A crystal with a given ionisation energy among films with (110) faces

We search 12 films with (110) faces for an ionisation energy of 4.125 eV, within 0.090 eV. Each candidate is calculated in turn with WC in GPAW. The geometries used here come from a prior r2SCAN relaxation. The band gap of each candidate is known from earlier calculations:

| candidate | crystal structure | film | band gap (eV) |
|---|---|---|---|
| PbSe(110) | rock salt | 8.6 Å | 1.06 |
| GaCuS2(110) | I-42d | 7.5 Å | 1.46 |
| TiRuTe(110) | half-Heusler | 8.6 Å | 0.26 |
| TiO2(110) | I4_1/amd | 6.7 Å | 2.20 |
| CsTlICl(110) | P4mm | 6.8 Å | 3.42 |
| BeS(110) | zinc blende | 10.3 Å | 4.48 |
| Al4CO4(110) | Cmc2_1 | 9.6 Å | 0.21 |
| GaAs(110) | zinc blende | 10.1 Å | 0.73 |
| Si(110) | Ia-3 | 7.0 Å, H-capped | 1.11 |
| Ga2InP3(110) | Cmc2_1 | 3.9 Å | 2.19 |
| BeSiAs2(110) | I-42d | 3.8 Å | 1.28 |
| Ga3AsN2(110) | Cmc2_1 | 10.3 Å | 1.19 |

The choice is guided by earlier results for films with (110) faces. In these, the ionisation energy is mostly higher where the band gap is larger.

We start with Ga3AsN2(110), which gives 5.424 eV.

The value is above the target, so we pick a smaller band gap. TiRuTe(110) has 0.26 eV and gives 4.092 eV.

This is the crystal sought. The search ends after two runs.